14 films with (110) faces that contain oxygen. Looking for a minimum direct gap of 3.97 eV (within 0.10 eV). One calculation per candidate, PBE in the unnamed plane-wave code. Below is the mean nearest-neighbour distance for every candidate, taken from earlier calculations.

```
candidate,crystal structure,film,mean nearest-neighbour distance (Å)
HfSnO4(110),I4_1/amd,9.6 Å,2.00
MgZn2CdO4(110),Amm2,7.7 Å,1.94
MgZn2O3(110),Cmc2_1,9.7 Å,1.93
NaLaO2(110),–,"8 Å, La at the surface",2.30
SiGeO4(110),C222_1,15.2 Å,1.65
LuVO4(110),I4_1/amd,7.5 Å,1.81
Ba2ZnMoO6(110),Fm-3m,8.7 Å,2.11
SiO2(110),rutile,12.0 Å,1.74
Mg2As2O7(110),C2/m,15.5 Å,1.76
ZnO(110),zinc blende,6.5 Å,1.92
CaZn2CdO4(110),–,"9 Å, Ca at the surface",2.18
Ga2Ag2S3O(110),–,"8 Å, O at the surface",2.17
MgO(110),rock salt,10.5 Å,2.07
SnO2(110),rutile,10.2 Å,2.05
```

Earlier results on films with (110) faces that contain oxygen: as the mean nearest-neighbour distance rises, the minimum direct gap mostly falls. A larger mean nearest-neighbour distance usually means a smaller minimum direct gap. This guides which candidate to try.

First candidate: Ba2ZnMoO6(110). Minimum direct gap: 1.63 eV.

This is below the target, so a crystal with a smaller mean nearest-neighbour distance is next: SiO2(110), with 1.74 Å. It gives 3.93 eV.

This is the one. We stop here.